Goal: find the biaxial strain in the (001) plane at which the density of Si2Ge3Sn (I-4m2) reaches 4.67 g/cm³, within 0.01 g/cm³. We run PBEsol calculations in GPAW 26.7.0. The only settings we can calculate are -1.5, -0.75, 0, +0.75 and +1.5 %.

Starting point 0 %. Result: 4.61 g/cm³. The current value is too low. Because stretching a crystal usually lowers its density, the search continues with -1.5 % and gets 4.70 g/cm³. We fit a straight line to the last two runs, which hits the target near -1.00 %. The run at -0.75 %, closest to that, gives 4.65 g/cm³. The target of 4.67 g/cm³ lies between the results for -1.5 % and -0.75 %, which are neighbouring settings, but neither result falls within the tolerance. The closest is -0.75 %, with 4.65 g/cm³. A straight line between the two results reaches the target at about -1.05 %. The search ends without a match.

The following table collects the runs above in chronological order.

| strain (%) | density (g/cm³) |
|---|---|
| 0 | 4.61 |
| -1.5 | 4.70 |
| -0.75 | 4.65 |